r2SCAN calculations in VASP are used to find the thickness of a film with (110) faces at which the electron affinity of AlN (zinc blende) equals 2.806 eV to within 0.030 eV. The atomic positions and cell shapes had already been relaxed with PBEsol, not with the method used for these calculations. Runs are available at 4.6, 6.2, 7.7 and 9.3 Å and at no other settings.

The search opens with a run at 7.7 Å, which gives 2.899 eV. The result is higher than wanted. Which way to move is not yet known from one run, so the next calculation is at 6.2 Å. It gives 3.010 eV.

The direction was wrong. A run at 9.3 Å, on the other side, yields 2.800 eV. The result is close enough to the target of 2.806 eV, and no further runs are needed.